Finding the biaxial strain in the (0001) plane that gives Ti2Si3C5 (R3m) the minimum direct gap we want

The question here is simple: which biaxial strain in the (0001) plane gives Ti2Si3C5 (R3m) a minimum direct gap of 0.98 eV, to within 0.01 eV? We answer it step by step with PBEsol calculations in SIESTA 5.4.2. The crystal structures used here had already been relaxed with r2SCAN, which is a different method. Only the following settings are available for the runs: -2.4, -1.2, 0, +1.2 and +2.4 %.

A first run at 0 % returns 1.04 eV. That is too high, and a single run cannot tell us which way to go, so we make a second run at -2.4 %. It gives 0.94 eV. Using a linear estimate based on the last two runs, the target should lie at about -1.4 %. We try -1.2 %, the nearest available setting, which gives 0.98 eV. That falls within the tolerance, and the search is complete.